The question addressed is which pressure gives Mg2CdAg (Heusler) a density of 6.029 g/cm³ to within 0.030 g/cm³. The answer comes from a series of PET-MAD-S 1.6 calculations in UPET 0.3.1. The available settings are 0, 2, 4 and 8 GPa, and runs at any other setting are not possible.

The initial run is made at 0 GPa and returns 5.859 g/cm³. The latest result is too low. The next setting is taken from the side indicated by the fact that pressure raises the density, so the search proceeds to 4 GPa, where the value is 6.217 g/cm³. From the last two points, a linear estimate places the target at roughly 1.9 GPa. The run at 2 GPa, the closest setting on offer, returns 6.049 g/cm³. This result lies within the tolerance around the target of 6.029 g/cm³, so the search stops here after three runs.

All of these runs are collected in the following table, in the sequence in which they were carried out.

| pressure (GPa) | density (g/cm³) |
|---|---|
| 0 | 5.859 |
| 4 | 6.217 |
| 2 | 6.049 |